**Tuning the volume per atom of MgIn (Amm2) by share of In replaced by Zn**

This search looks for the share of In replaced by Zn at which MgIn (Amm2) has a volume per atom of 18.0 Å³, within 0.3 Å³. Each run uses r2SCAN in the unnamed code. Runs are available only at 0, 33.3, 50, 83.3 and 100 %.

Starting at 50 %, the calculation gives 20.9 Å³. This is too high. One run does not show which way to go, so a second run is made at 0 %. It gives 23.6 Å³. The result moved away from the target. A run on the other side, at 100 %, gives 18.0 Å³. This is within the tolerance of the target, so the search stops.